# Band gap across crystals that contain scandium: locating a match

Task: among 9 crystals that contain scandium, find one with a band gap of 1.2 eV, within 0.2 eV. The band gap is calculated one candidate at a time with rSCAN in VASP 6.6.1. The crystal structures were relaxed beforehand with PBEsol. Already at hand is the mean atomic mass of every candidate:

```
candidate             mean atomic mass (u)
Sc2ZrAs2S2 (Pmmm)                    56.44
YScAl2O6 (R3)                        28.38
ScAl2 (cubic Laves)                  32.97
La2ScRuO6 (Fm-3m)                    51.98
ScZrPt4 (F-43m)                     152.75
ScAlBi2O6 (P-6m2)                    58.59
ScIn2SbTe3Se3 (Imm2)                101.61
ScAlMgO4 (R3m)                       22.89
Sc2SO2 (P6_3/mmc)                    30.79
```

Among crystals that contain scandium, those with a higher mean atomic mass mostly have a smaller band gap, according to earlier results. The choice follows that.

To begin, ScAlMgO4 was calculated. It gives 5.0 eV. To bring the value down, the next candidate has a higher mean atomic mass: ScIn2SbTe3Se3 (101.61 u). It returns 0.0 eV. To bring the value up, the next candidate has a lower mean atomic mass: ScAlBi2O6 (58.59 u). It returns 1.6 eV. The search ends without a match. Judging by the results so far and the rule behind the search, the wanted crystal should have a mean atomic mass between 58.59 u and 101.61 u. None of the untried candidates falls in that range. The closest result was that of ScAlBi2O6, at 1.6 eV.